The aim is to find, among 10 crystals of space group P-6m2, one with an elastic constant C12 of 26 GPa to within 6 GPa. Candidates are calculated one after another using PET-OMat-S in UPET.

The following table lists the mean nearest-neighbour distance of each candidate, known from earlier calculations.

| candidate | mean nearest-neighbour distance (Å) |
|---|---|
| Pd2Ir2SiGe | 2.54 |
| Sr2AgPtAs2 | 2.81 |
| ZrNb4C2N3 | 2.25 |
| NbCrN2 | 2.12 |
| Na6GeTe | 2.99 |
| MgZrHg6 | 3.05 |
| TiTaCo6 | 2.49 |
| SrMgGe | 2.96 |
| K6AsP | 3.36 |
| LiCe2ZnIn2 | 2.89 |

For crystals of space group P-6m2, earlier results indicate that the elastic constant C12 is mostly lower where the mean nearest-neighbour distance is larger. This trend guides the choice.

Calculation begins with LiCe2ZnIn2, which gives 37 GPa. Because the last result is too high, SrMgGe is chosen next for its larger mean nearest-neighbour distance, 2.96 Å. It yields 26 GPa. The search concludes with SrMgGe, whose value of 26 GPa meets the target.